For LiH3CO3 (Pna2_1), which pressure gives a density of 1.582 g/cm³, within 0.010 g/cm³? Each run is an r2SCAN+D3(BJ) calculation in the unnamed code. Runs can be made only at 0, 1, 2 and 4 GPa. Settings in between cannot be run.

The search begins at 1 GPa, with a result of 1.646 g/cm³. Because pressure raises the density and the current value is too high, the next setting to try is 0 GPa. This yields 1.576 g/cm³. The target was 1.582 g/cm³. This result is within the tolerance, so the search ends.